Selecting crystals of two elements by their density

The aim was to find which of 15 crystals of two elements has a density of 7.4 g/cm³, within 0.5 g/cm³. Candidates were calculated one after another using PBEsol in the unnamed code. The candidates and their known mean atomic mass are listed below.

| candidate | mean atomic mass (u) |
|---|---|
| ZnCd (CsCl type) | 88.89 |
| B4C (Cm) | 11.05 |
| As2Se (P1) | 76.27 |
| TaN (R-3m) | 97.48 |
| GaN (NiAs type) | 41.87 |
| BiTe (R-3m) | 168.29 |
| ZnAg (CsCl type) | 86.62 |
| WC (rock salt) | 97.93 |
| W2C (P-3m1) | 126.56 |
| GaAs (P4_2/mnm) | 72.32 |
| Si3Ge (R-3m) | 39.22 |
| AlSb (zinc blende) | 74.37 |
| Cu3Ge (Pmmn) | 65.82 |
| Nb5Si3 (I4/mcm) | 68.60 |
| GaNi3 (Cu3Au type) | 61.45 |

In earlier results for crystals of two elements, crystals whose mean atomic mass is higher mostly have a higher density. We rely on this trend when selecting candidates.

The first calculation, for BiTe, gave 8.8 g/cm³. The value was too high. The next candidate, W2C, has a lower mean atomic mass of 126.56 u, and it gave 17.4 g/cm³. Contrary to the rule of thumb, W2C moved the result away from the target. Factors other than the mean atomic mass must also play a part. With the result above the target, we turned to GaN, whose mean atomic mass of 41.87 u is lower. It yielded 7.2 g/cm³. It is therefore the crystal that was looked for. The search required three runs.